**Finding the strain along [0001] under uniaxial stress that gives ZnO (wurtzite) its target volume per atom**

This memo tracks a search: for ZnO (wurtzite), what strain along [0001] under uniaxial stress brings the volume per atom to 12.38 Å³ within 0.01 Å³? Each run uses PBE in the unnamed code. For this study, runs are limited to -1.2, 0, +1.2 and +2.4 %, with nothing in between.

We start at 0 % and get 12.33 Å³.

So far the result is too low. We know that stretching a crystal usually gives it more volume, so that points to +2.4 % as the next setting. It gives 12.44 Å³.

From the last two runs, a linear estimate lands at about +1.1 %. The closest setting we can use is +1.2 %. Result: 12.38 Å³.

Done. At +1.2 % the result is 12.38 Å³, close enough to 12.38 Å³, and it took three runs.